# Dependence of the density of Ti2VWS8 (Cmm2) on the biaxial strain in the (001) plane

To find the biaxial strain in the (001) plane for which the density of Ti2VWS8 (Cmm2) is 4.473 g/cm³ (within 0.010 g/cm³), I ran a series of LDA calculations in SIESTA 5.4.2. Only 0, +1.2, +2.4 and +3.6 % can be used as settings.

The first run, at 0 %, gives 4.547 g/cm³. At this point the result was too high. It is known that stretching a crystal usually lowers its density, so the next run used +1.2 % and gave 4.479 g/cm³. The value is within the tolerance, so the search was complete after two runs.